Which of 9 crystals of two elements has a minimum direct gap of 6.987 eV, within 0.100 eV? The minimum direct gap is calculated with PBE in GPAW 26.7.0 with local orbitals for one candidate at a time. All structures had first been relaxed with r2SCAN.

Already known for each candidate is the mean atomic mass, given in the following table.

| candidate | structure | mean atomic mass (u) |
|---|---|---|
| GeC | zinc blende | 42 |
| SrC2 | I4/mmm | 37 |
| Ru2Ge3 | P-4c2 | 84 |
| MgF2 | Pa-3 | 21 |
| SrSe | rock salt | 83 |
| BaSe | rock salt | 108 |
| SiGe3 | Imm2 | 61 |
| PbTe | rock salt | 167 |
| Si3Ge | R3m | 39 |

For crystals of two elements, earlier results indicate that the minimum direct gap is mostly smaller where the mean atomic mass is higher. The search uses this as a guide. Calculated first, Ru2Ge3 gives 0.336 eV. Too low a result calls for a lower mean atomic mass, and MgF2, with 21 u, gives 7.009 eV. Since this is within the tolerance of the target value, this crystal is the one that was looked for, found after two runs.